The aim is to find, among 10 crystals of space group R-3, one with a volume per atom of 20.48 Å³, to within 0.40 Å³. The volume per atom is calculated with PBE in GPAW, one candidate at a time. Known values of mean atomic mass for all candidates are as follows.

| candidate | mean atomic mass (u) |
|---|---|
| ZrMoH2O6 | 29 |
| AlGaO3 | 29 |
| Cr2Se3 | 68 |
| Ba2LaTaO6 | 69 |
| FeCo3S8 | 41 |
| FeCo3Te8 | 104 |
| Mn5CuSe6 | 68 |
| Si3Ge | 39 |
| FeCo3Se8 | 72 |
| FeCo3O8 | 30 |

In crystals of space group R-3, as earlier results show, a larger volume per atom mostly accompanies a higher mean atomic mass. The search uses this as a guide.

Candidate one is FeCo3O8: 8.16 Å³.

Below target. Next is FeCo3Se8, whose mean atomic mass is higher, at 72 u. It returns 16.55 Å³.

As the value is below the target, FeCo3Te8 is chosen next for its higher mean atomic mass of 104 u. It yields 20.80 Å³.

The result is close enough to the target, and the search among crystals stops here.